Out of 13 crystals that contain oxygen, we want the one with a minimum direct gap of 4.0 eV, within 0.1 eV. Candidates are calculated in turn with AM05, using VASP 6.6.1. Before these calculations, the structures had been relaxed with PBE.

The mean atomic mass of each candidate is already known and listed here.

```
candidate,structure,mean atomic mass (u)
ZrTiO4,Pmmn,33.85
La2Si3N4O3,P-42_1m,38.84
LaSc2GaO6,R3,39.45
Si2CO6,C222,18.24
ZrHfGe2O8,Cm,45.25
ZrO2,fluorite,41.07
BaCaTi2O6,Imm2,36.91
Pb2SO5,C2/m,65.81
ZrTi2Pb3O9,P4/mmm,63.50
SiGeO4,C2,27.45
HfSi2O6,C222,36.74
BaHfAl2O6,R32,46.58
GeSnO2,Imma,55.83
```

Earlier results for crystals that contain oxygen show that those with a higher mean atomic mass mostly have a smaller minimum direct gap. We use this to choose the next candidate. We start with ZrHfGe2O8: 3.7 eV. Too low. We move to a lower mean atomic mass and take ZrO2, with 41.07 u, which gives 3.7 eV. Since that is too low, we choose BaCaTi2O6, with a lower mean atomic mass of 36.91 u, and obtain 2.4 eV. BaCaTi2O6 broke the pattern and moved away from the target. Mean atomic mass is only a guide, and we continue the search. Since that is too low, we choose Si2CO6, with a lower mean atomic mass of 18.24 u, and obtain 6.0 eV. From the last two results, a straight line gives a mean atomic mass of about 28.61 u. Closest among the rest is SiGeO4 at 27.45 u, which gives 4.0 eV. This is the crystal we were after, found after five runs.